## Adjustment of thickness of a film with (110) faces to reach a chosen electron affinity for BC2N (P222_1)

The question addressed here is at which thickness of a film with (110) faces the electron affinity of BC2N (P222_1) equals 4.69 eV to within 0.05 eV. Calculations with PBEsol in VASP are used to answer it. The available runs are restricted to the settings 5.1, 7.7, 10.2 and 12.8 Å.

The initial run is made at 10.2 Å and gives 5.24 eV. The result lies above the target. To establish the direction, a second calculation is carried out at 5.1 Å, which yields 4.33 eV.

The results at 5.1 Å and 10.2 Å enclose the target. A run at the intermediate setting 7.7 Å gives 4.69 eV. This meets the target within the tolerance, and the search is concluded.